Task: find the biaxial strain in the (001) plane that brings the density of GaAl3N4 (Cm) to 3.898 g/cm³ (tolerance 0.009 g/cm³). Method: PET-OMat-S+D3(BJ), program: UPET. The calculations are restricted to the settings -1.2, 0, +1.2 and +2.4 %.

At 0 %, the first run yields 4.017 g/cm³. With the value too high, the next setting is chosen on the side indicated by physics: stretching a crystal usually lowers its density. This gives +1.2 %, with the result 3.955 g/cm³. The linear estimate from the last two runs is about +2.3 %. The next run is at the nearest setting, +2.4 %, and gives 3.895 g/cm³. The result lies within the tolerance, and the search stops here, after three runs.